This entry determines the share of Se replaced by S at which MgZn2CdSe4 (Cm) attains a mean nearest-neighbour distance of 2.359 Å, within a tolerance of 0.006 Å. The calculations use LDA and were run in CP2K. Only the settings 0, 25, 50, 75 and 100 % are accessible to calculation.

At 25 %, the starting point, the result is 2.408 Å. This is too high. Since a single run does not show in which direction to proceed, a second run is made at 50 %. It gives 2.379 Å. A linear estimate from the last two results places the target near 67 %. The run is therefore made at 75 %, the closest setting available, and yields 2.362 Å. The result is thus close enough to the target, and the search is complete after three runs.

For reference, every run is collected below in the order of execution.

```json
[
  {"share replaced (%)": 25, "mean nearest-neighbour distance (Å)": 2.408},
  {"share replaced (%)": 50, "mean nearest-neighbour distance (Å)": 2.379},
  {"share replaced (%)": 75, "mean nearest-neighbour distance (Å)": 2.362}
]
```